We want the biaxial strain in the (001) plane at which CuO (P4_2/mmc) has a volume per atom of 11.136 Å³. A deviation of up to 0.020 Å³ is acceptable. The calculations use PBE in VASP. Runs are available only at -1.5, -0.75, 0, +0.75 and +1.5 %.

The starting point is 0 %. There the value is 11.245 Å³.

At this point the value is too high. A known fact helps here: stretching a crystal usually gives it more volume. It points the search toward -0.75 %. The value for -0.75 % is 11.138 Å³.

The result is close enough to 11.136 Å³. The search is complete after two runs.